Search among 9 crystals that contain yttrium for a Young's modulus of 101.65 GPa, tolerance 10.00 GPa. Each candidate run separately with PBEsol in the unnamed plane-wave code.

Each candidate already has a calculated volume per atom. The values are below.

```
candidate    structure  volume per atom (Å³)
Y2AlN3          P6_3mc                 15.32
Y2Ge2O7           C2/m                 14.01
LaYGa2O6        P4/mmm                 11.21
Y3Sc2InAs6        P3m1                 22.26
NaY2CuS4          Cmcm                 20.90
Y4S5O         P2_12_12                 21.66
YHfN2             R-3m                 12.62
YScO3           Pmn2_1                 11.43
Y2Sc4AlGaN8       Cmmm                 11.55
```

For crystals that contain yttrium, a larger volume per atom mostly goes with a lower Young's modulus. That is from earlier results. We use it to pick the next candidate. Run 1 is NaY2CuS4. Its Young's modulus comes out at 81.36 GPa. Too low a result points to a smaller volume per atom, and Y2AlN3, at 15.32 Å³, is calculated next, yielding 101.96 GPa. So this crystal meets the target of 101.65 GPa. Search finished after two runs.